Among 16 crystals that contain silver, I want the one whose Young's modulus comes to 86.6 GPa within 5.0 GPa. The Young's modulus is calculated with PBEsol in the unnamed plane-wave code, candidate by candidate. From earlier calculations I already have the formation energy of each candidate:

| candidate | structure | formation energy (eV/atom) |
|---|---|---|
| Cd2Ag3BiO6 | C2/m | −0.690 |
| Ta2AgSb3 | P-4m2 | −0.004 |
| LiAg2Sn | Heusler | −0.254 |
| BeAg2SnSe4 | I-4 | −0.344 |
| CuAg5Sn6 | R-3 | −0.007 |
| Ba2Ag2AsP | P-6m2 | −0.793 |
| Nb3AgPtW3 | Pmmm | 0.088 |
| AlGa2Ag3S6 | P31m | −0.527 |
| Co2AgW | P4/mmm | 0.433 |
| Cu5Ag3 | I4/mmm | 0.109 |
| TaAg3Pt | Cm | −0.025 |
| Al3NiAgIr | P4mm | −0.557 |
| TiAg3 | P6_3/mmc | 0.103 |
| CdAg2SiS4 | I-42m | −0.466 |
| AgRhRu2 | P3m1 | 0.191 |
| Al2CuAg | P3m1 | −0.018 |

Earlier results for crystals that contain silver show that those with a higher formation energy mostly have a higher Young's modulus. I use this to choose the next candidate.

Run 1 is Al3NiAgIr, giving 180.2 GPa.

Too high. I switch to a lower formation energy, choosing Ba2Ag2AsP at −0.793 eV/atom: 85.2 GPa.

It matches 86.6 GPa within the tolerance, so this is the crystal I wanted.